### Searching crystals of space group R-3m that contain oxygen for a given Young's modulus

Problem: from 11 crystals of space group R-3m that contain oxygen, find a crystal with a Young's modulus of 157.3 GPa (tolerance 10.0 GPa). The Young's modulus is computed with PBEsol in GPAW 26.7.0 for one candidate at a time.

For each candidate, the table lists the formation energy obtained in earlier calculations.

| candidate | formation energy (eV/atom) |
|---|---|
| ZrHfO4 | -3.5065 |
| Ti2CO | -1.8673 |
| SrCaO2 | -2.8830 |
| Sn2SeO3 | -1.2491 |
| BaMgC2O6 | -2.2223 |
| AgBiO2 | -0.5964 |
| MgZnO2 | -2.0670 |
| InCuO2 | -1.1507 |
| Ni3Pb2O2 | -0.4160 |
| K2SrC2O6 | -2.0659 |
| ZrTiO4 | -3.1602 |

For crystals of space group R-3m that contain oxygen, earlier results suggest that a higher formation energy usually comes with a lower Young's modulus, so the choice follows that trend. The calculation for BaMgC2O6, the first candidate, gives a Young's modulus of 92.3 GPa. The value is too low. Moving to a lower formation energy, we calculate SrCaO2, whose formation energy is -2.8830 eV/atom, and obtain 164.1 GPa. The search ends here after two runs: this crystal meets the target.